The question here is at which biaxial strain in the (001) plane the net spin moment per atom of CoNiPt2 (Pmmm) reaches 0.754 μB, within 0.005 μB. We answer it with AM05 calculations in SIESTA. Structural relaxation had been done separately, with PBEsol, prior to the calculations reported here. Only the settings -4.5, -3, -1.5 and 0 % were available for the runs.

The initial setting is 0 %, and it gives 0.775 μB. The starting setting was at one end of the range, and the value it produced is too high. This leaves only settings on one side to try. We therefore continue with -3 %, which yields 0.727 μB. Based on a linear estimate through the last two runs, the target should lie at about -1.3 %. At -1.5 %, the nearest available setting, the result is 0.757 μB. This is within the tolerance of the target, so the search ends here.

The runs are gathered below in the order they were performed.

\begin{tabular}{lr}
\hline
strain (\%) & net moment per atom (μB) \\
\hline
0 & 0.775 \\
-3 & 0.727 \\
-1.5 & 0.757 \\
\hline
\end{tabular}